We look for a crystal with a band gap of 2.15 eV within 0.08 eV among 17 crystals of space group Cm. Each candidate gets its own LDA calculation in GPAW. We take the crystal structures from an earlier relaxation with PBE.

Each candidate comes with a known mean atomic mass, listed below.

\begin{tabular}{lr}
\hline
candidate & mean atomic mass (u) \\
\hline
AlGa7SbP7 & 53 \\
Zn2Al3GaO8 & 29 \\
Ga3InO6 & 42 \\
TaNbN2 & 75 \\
Al3SbAs2 & 59 \\
Cu4AgPt & 93 \\
Al2GaAs2P & 51 \\
Ga3In3Sb5As & 103 \\
Al2GaInSiO8 & 30 \\
ZnCdHg3Te4Se & 137 \\
Si7Ge4Sn3 & 60 \\
Al4GaAsP4 & 38 \\
TaWCN & 98 \\
Ga7InAs3P5 & 61 \\
AlGa2SbN2 & 53 \\
Ga2InN3 & 49 \\
Y2In3BN6 & 51 \\
\hline
\end{tabular}

For crystals of space group Cm, earlier results link a higher mean atomic mass mostly to a smaller band gap. We pick candidates with this in mind.

Ga3In3Sb5As comes first. Its band gap is 0.00 eV. Too low, so we turn to a lower mean atomic mass and pick Zn2Al3GaO8 (29 u). The result is 2.16 eV. The result satisfies the target 2.15 eV, so the search ends here. It takes two runs.